# A worked search: matching a target formation energy among crystals that contain titanium

The task is to pick, from 12 crystals that contain titanium, the one whose formation energy is -0.57 eV/atom within 0.02 eV/atom. We work through the candidates one by one, using PBE+D3(BJ) in VASP. Before we start, it helps to look at the mean nearest-neighbour distance of each candidate, which is known from earlier calculations.

```
candidate            mean nearest-neighbour distance (Å)
TiSn3Se6S2 (P3m1)                                  2.639
TiSn3S8 (P-3m1)                                    2.540
Ti2Sn3S10 (C2/m)                                   2.470
TiWMo2S8 (P3m1)                                    2.404
Hf2TiTa2Se10 (P3m1)                                2.613
TiMoSe4 (P-6m2)                                    2.540
TiBr4 (P2/c)                                       2.420
TiPI (P3m1)                                        2.557
TiVTe2S2 (P3m1)                                    2.491
Ti2TaSe2S4 (P-3m1)                                 2.453
TiMoSe2S2 (P3m1)                                   2.451
Ti2AlPd3Cl2 (I-4m2)                                2.477
```

Among crystals that contain titanium, earlier results show that the formation energy is mostly higher when the mean nearest-neighbour distance is larger. This guides our choice of candidate.

To begin, we take TiSn3S8, which gives -0.72 eV/atom. To bring the value up toward the target, we try TiPI, with a larger mean nearest-neighbour distance of 2.557 Å. The result is -0.72 eV/atom. Too low. The next candidate should have a larger mean nearest-neighbour distance, so we take Hf2TiTa2Se10, at 2.613 Å, and get -1.05 eV/atom. The result for Hf2TiTa2Se10 moved away from the target, against the rule of thumb. So the mean nearest-neighbour distance is not all that counts, and we go on with the search. Since the value falls short, we look for a larger mean nearest-neighbour distance. TiSn3Se6S2 has 2.639 Å, and its result is -0.57 eV/atom. This lies within the tolerance, so the search ends with this crystal.